This search looked for a maximum zone-centre phonon frequency without LO shift of 346 cm⁻¹, within 7 cm⁻¹, among 8 crystals that contain selenium. The maximum zone-centre phonon frequency without LO shift was computed candidate by candidate with PBEsol in the unnamed code.

The mean atomic mass of each candidate was already known and is listed below.

| candidate | structure | mean atomic mass (u) |
|---|---|---|
| MgGaInSe4 | R3m | 75 |
| Mg8Se3S5 | P3m1 | 37 |
| Mg2AlAgSe4 | I-42m | 62 |
| Zn5PbTe5Se | P3m1 | 104 |
| HfSiSe4 | I4_1/amd | 87 |
| Zn3HgTe2Se2 | P3m1 | 101 |
| CaGe3Se2S2 | P4/mmm | 60 |
| In4SeS3 | Pm | 79 |

Earlier data on crystals that contain selenium linked a higher mean atomic mass with a lower maximum zone-centre phonon frequency without LO shift in most cases. This relation, limited to crystals that contain selenium, directed the search.

The first calculation, for Zn5PbTe5Se, returned 206 cm⁻¹. The result lay below the target. The next candidate, Mg2AlAgSe4, had a lower mean atomic mass (62 u) and gave 350 cm⁻¹. This crystal met the target, so the search stopped here.